Task: among 14 crystals of space group I-42m that contain selenium, find one with a formation energy of −0.284 eV/atom, within 0.040 eV/atom. Each candidate is calculated in turn with PBEsol in the unnamed code.

The mean atomic mass of each candidate is already known:

| candidate | mean atomic mass (u) |
|---|---|
| InCd2AgSe4 | 95 |
| Ag2HgGeSe4 | 101 |
| Li2HgSiSe4 | 70 |
| MgCu2SnSe4 | 73 |
| GaCd2AgSe4 | 90 |
| BaNa2SiSe4 | 66 |
| Ag2HgSnSe4 | 106 |
| Cu2AgSbSe4 | 84 |
| TlCd2AgSe4 | 107 |
| Zn2AlAgSe4 | 73 |
| Ga4GeSb2Se | 84 |
| BaLi2GeSe4 | 67 |
| Mg2AlCuSe4 | 57 |
| AlCd2AgSe4 | 84 |

Earlier results for crystals of space group I-42m that contain selenium show that a higher mean atomic mass mostly goes with a higher formation energy. We use this to choose.

1. The calculation for Li2HgSiSe4 comes first. It gives a formation energy of −0.713 eV/atom.
2. The result is below the target. We pick a crystal with a higher mean atomic mass. This is GaCd2AgSe4, at 90 u. It gives −0.488 eV/atom.
3. The value is too low. A higher mean atomic mass should help, so we try Ag2HgGeSe4 (101 u). It gives −0.172 eV/atom.
4. Draw a straight line through the last two results. It meets the target at a mean atomic mass of about 97 u. So we try InCd2AgSe4, whose mean atomic mass is 95 u. It gives −0.468 eV/atom.

Step back over the results. The rule and the values so far bound the mean atomic mass from 95 u to 101 u. No untried candidate fits inside these bounds. Best value reached: −0.172 eV/atom, for Ag2HgGeSe4. Runs made in total: four runs.